The task is to locate the thickness of a hydrogen-capped film with (110) faces at which SiC (zinc blende) reaches a band gap of 2.04 eV, with a tolerance of 0.04 eV. Calculations were done with LDA in GPAW. Relaxation of the crystal structures had been carried out with PBE beforehand. Only the following settings can be checked: 6.2, 9.3, 12.4 and 15.5 Å.

A first calculation at 6.2 Å returns 2.49 eV. The first run used the setting at one end of the range, and its value came out too high. Only settings on one side remain, so 12.4 Å is next. It gives 1.81 eV. The target lies between the results at 6.2 Å and 12.4 Å, so 9.3 Å, between the two, is next. It gives 2.04 eV. That is within tolerance of the target, so the search stops here.